The task is to find the strain along [100] under uniaxial stress that brings the volume per atom of PrBi2IO4 (P4/mmm) to 18.568 Å³. A deviation of up to 0.005 Å³ is accepted. We use PBEsol in the unnamed plane-wave code. The available settings are -1, -0.5, 0, +0.5 and +1 %. No others can be used.

First, a run at 0 %. It gives 18.515 Å³.

The value so far is too low. It is known that stretching a crystal usually gives it more volume. The next run therefore used +1 % and gave 18.566 Å³.

This matches the target within the tolerance, so the search ends after two runs.